This experiment determines, with PET-OMAD-S in UPET, the pressure at which CoCuSi4 (R-3m) has a lattice parameter a within 0.0030 Å of 3.8215 Å. The protocol allows calculations at 0, 2, 4 and 8 GPa and at no intermediate or further settings.

At 4 GPa the first result is 3.8068 Å.
At this stage the result is too low, and pressure usually shortens the lattice parameters. Setting 2 GPa is therefore run next. It gives 3.8235 Å.
The result agrees with the target of 3.8215 Å to within the tolerance, so the search is complete after two runs.